At which strain along [0001] under uniaxial stress does the volume per atom of Sn4TeSe4S3 (P3m1) come to 25.396 Å³, within 0.060 Å³? Calculations with rev-vdW-DF2 in VASP answer this. Only the settings -3, -1.5, 0, +1.5 and +3 % are available for this search.

The search begins at 0 %, which yields 25.701 Å³. The value so far is too high. Since stretching a crystal usually gives it more volume, the search moves to -1.5 %, which gives 25.408 Å³. This lies within the tolerance, so the search stops here.